We want the mean nearest-neighbour distance of Mg10GeBi (C2) to be 3.045 Å, give or take 0.001 Å. The setting we change is the biaxial strain in the (001) plane. Each run is an AM05 calculation in VASP. Only a fixed set of settings can be run: 0, +0.8, +1.6 and +2.4 %.

Our first setting is +1.6 %. It gives 3.057 Å. Too high. We do not yet know which way the setting should move. A second run at 0 % gives 3.071 Å.

The linear estimate from the last two runs is about +2.97 %. The nearest setting is +2.4 %. There we get 3.045 Å. That is within the tolerance, so the search stops here.